The pressure is varied until the minimum direct gap of H3C8N2O2 (P2_1) comes to 2.71 eV, within 0.01 eV. The runs use PBE0 in VASP 6.6.1. The structures come from an earlier relaxation with r2SCAN+D3(BJ). The available settings are 0, 1.5, 3, 4.5 and 6 GPa, and no others can be run.

At 6 GPa, the first value is 2.64 eV. An end setting was tried first, and the value it gave lies below the target. The remaining candidates are therefore all on one side. 3 GPa is next and yields 2.70 eV. This result is close enough to the target, so no further run is needed.